This entry tracks a search over biaxial strain in the (10-10) plane for GaInP2 (R3m). The target is a maximum zone-centre phonon frequency without LO shift of 367.4 cm⁻¹ within 1.0 cm⁻¹, and each run uses PBE in VASP 6.6.1. Runs can be done at -3.6, -2.4, -1.2 and 0 % only.

The search starts at 0 %, which gives 338.0 cm⁻¹. With the starting run at the edge of the range and its value too low, all remaining candidates lie on one side. Result for -2.4 %: 358.1 cm⁻¹. A straight line through the last two runs reaches the target near -3.5 %. The nearest available setting is -3.6 %, which gives 367.4 cm⁻¹. Close enough to 367.4 cm⁻¹. Done after three runs.